### Searching crystals that contain germanium for a wanted maximum zone-centre phonon frequency without LO shift

We search 14 crystals that contain germanium for a maximum zone-centre phonon frequency without LO shift of 348 cm⁻¹, within 20 cm⁻¹, calculating one candidate after another with PET-OMAD-S as implemented in UPET.

Each candidate's mean nearest-neighbour distance has been calculated before, and the values are gathered here.

<table>
<tr><th>candidate</th><th>mean nearest-neighbour distance (Å)</th></tr>
<tr><td>CdAg5Ge2 (Pmm2)</td><td>2.851</td></tr>
<tr><td>LiPd2Ge (Heusler)</td><td>2.589</td></tr>
<tr><td>Si4Ge3Sn2C3 (P3m1)</td><td>2.132</td></tr>
<tr><td>Pt4Si3Ge (Cmc2_1)</td><td>2.429</td></tr>
<tr><td>Si5GeSn2 (Pmm2)</td><td>2.423</td></tr>
<tr><td>Hf2Ge (I4/mcm)</td><td>2.746</td></tr>
<tr><td>Ti3WSi2Ge2 (Pmm2)</td><td>2.628</td></tr>
<tr><td>Hf3Ge3N8 (P-6)</td><td>1.902</td></tr>
<tr><td>Si7Ge5 (P3m1)</td><td>2.383</td></tr>
<tr><td>V6GeSn (P-6m2)</td><td>2.591</td></tr>
<tr><td>Li2CdGe2Sn (R3m)</td><td>2.640</td></tr>
<tr><td>GaCu6Ge (Pmm2)</td><td>2.555</td></tr>
<tr><td>Si8GeSn (R3m)</td><td>2.377</td></tr>
<tr><td>Mo3Ge (Pm-3n)</td><td>2.525</td></tr>
</table>

The choice is guided by earlier results for crystals that contain germanium: those whose mean nearest-neighbour distance is larger mostly have a maximum zone-centre phonon frequency without LO shift that is lower.

The search opens with Si5GeSn2, and its maximum zone-centre phonon frequency without LO shift is 462 cm⁻¹. With the result above the target, we try GaCu6Ge, whose mean nearest-neighbour distance of 2.555 Å is larger. Its result is 242 cm⁻¹. From a linear estimate based on the last two results, the target lies at a mean nearest-neighbour distance of about 2.491 Å. Among those left, Mo3Ge is nearest (2.525 Å) and gives 271 cm⁻¹. The last result is too low, which points to a crystal with a smaller mean nearest-neighbour distance. For Pt4Si3Ge, with 2.429 Å, we get 402 cm⁻¹. Where does this leave the search? Judging by the results and the rule used to choose candidates, the wanted mean nearest-neighbour distance lies between 2.429 Å and 2.525 Å. None of the remaining candidates sits in that window, so the search ends after four runs. The best we found was 402 cm⁻¹ for Pt4Si3Ge.